### Finding a prescribed formation energy within crystals of space group Pm-3m that contain fluorine

Using r2SCAN in the unnamed code, we calculate the formation energy of one candidate after another from 8 crystals of space group Pm-3m that contain fluorine until one comes within 0.040 eV/atom of -2.975 eV/atom.

The table below lists the volume per atom of each candidate, taken from earlier calculations.

```
candidate  volume per atom (Å³)
CaPb3F8                  16.294
Cs3RbF4                  26.121
Cs3KF4                   25.567
Ca3ZnF8                  12.598
Ca3PbF8                  14.392
CaZn3F8                  11.064
CsK3F4                   21.493
CsRb3F4                  23.748
```

For crystals of space group Pm-3m that contain fluorine, previous results indicate that the formation energy is mostly higher where the volume per atom is larger. The search makes use of this when choosing the next crystal. Starting with CsK3F4, we obtain a formation energy of -2.853 eV/atom. That is too high, so the next candidate is a crystal with a smaller volume per atom: Ca3PbF8, whose volume per atom is 14.392 Å³. It gives -3.805 eV/atom. That is too low, so the next candidate is a crystal with a larger volume per atom: CaPb3F8, whose volume per atom is 16.294 Å³. It gives -2.969 eV/atom. The result fits the target, so this is the crystal in question. In all, three runs were made.